Sought: the pressure that brings the lattice parameter c of BaCaTi2O6 (P4/mmm) to 7.70 Å, within 0.01 Å. Each run uses r2SCAN in VASP 6.6.1. Only the settings 0, 4, 8 and 12 GPa are available for calculation, and no values in between can be run.

A first run at 0 GPa yields 7.85 Å. It is known that pressure usually shortens the lattice parameters. Because the current value is too high, the next run used 4 GPa and obtained 7.79 Å. The last step went the right way but not far enough, so 8 GPa comes next. It gives 7.74 Å. The last two runs, joined by a straight line, point to about 11.2 GPa. At 12 GPa, the nearest available setting, the result is 7.70 Å. That result is within the tolerance, and the search stops after four runs.